Goal: find, among 9 crystals of space group Pmm2, a crystal whose effective hole mass is within 0.06 mₑ of 1.65 mₑ. The effective hole mass of each candidate is calculated separately with PBEsol in VASP 6.6.1.

Earlier calculations give the minimum direct gap of each candidate, listed below.

```
candidate  minimum direct gap (eV)
MgZr2PbO6                      3.2
ScHf2AuO6                      1.8
ScZr2AuO6                      1.8
Ga3As2P                        0.8
SrZr2PbS6                      0.7
ZnHgPI                         1.2
LiZr2BiS6                      1.4
AlGa3P4                        1.5
ScTi2AuO6                      1.9
```

For crystals of space group Pmm2, earlier results indicate that the effective hole mass is mostly larger where the minimum direct gap is larger. The choice of candidates follows this trend.

Candidate 1, AlGa3P4, yields 0.24 mₑ.

Since the value is below the target, the next candidate has a larger minimum direct gap: MgZr2PbO6 at 3.2 eV, giving 1.64 mₑ.

With this result the crystal in question is found, after two runs.